# Films with (110) faces: locating a target electron affinity

This entry seeks, among 9 films with (110) faces, one with an electron affinity of 2.406 eV, within 0.100 eV. The electron affinity is calculated for one candidate at a time with PBE in GPAW.

Each candidate's mean nearest-neighbour distance, taken from earlier calculations, is shown in the following table.

| candidate | crystal structure | film | mean nearest-neighbour distance (Å) |
|---|---|---|---|
| CdSe(110) | – | 9 Å, Se at the surface | 2.622 |
| GaCuS2(110) | I-42d | 5.7 Å | 2.266 |
| RbKCl2(110) | – | 9 Å, Rb at the surface | 3.154 |
| GaCuSe2(110) | I-42d | 12.0 Å | 2.412 |
| RbKIBr(110) | P4/mmm | 7.1 Å | 3.482 |
| GeSe2(110) | I-42d | 15.0 Å | 2.354 |
| TiO2(110) | I4_1/amd | 5.4 Å | 1.825 |
| HfSiO4(110) | I4_1/amd | 9.4 Å | 1.736 |
| Lu3Zn2AuSn3(110) | – | 7 Å, Zn at the surface | 2.839 |

For films with (110) faces, earlier results show that the electron affinity is mostly smaller where the mean nearest-neighbour distance is larger. This rule guides which candidate comes next.

The search opens with RbKCl2(110), whose electron affinity comes out as 1.329 eV.

Since the result falls short of the target, CdSe(110) follows, its mean nearest-neighbour distance being smaller at 2.622 Å. The result is 4.373 eV.

A straight line through the last two results puts the target at a mean nearest-neighbour distance of about 2.966 Å. Of the remaining candidates, Lu3Zn2AuSn3(110) comes nearest (2.839 Å) and gives 3.965 eV.

Search outcome: based on the results so far and the rule that guided the search, the wanted crystal should have a mean nearest-neighbour distance between 2.839 Å and 3.154 Å. None of the untried candidates falls in that range. The closest result was that of RbKCl2(110), at 1.329 eV.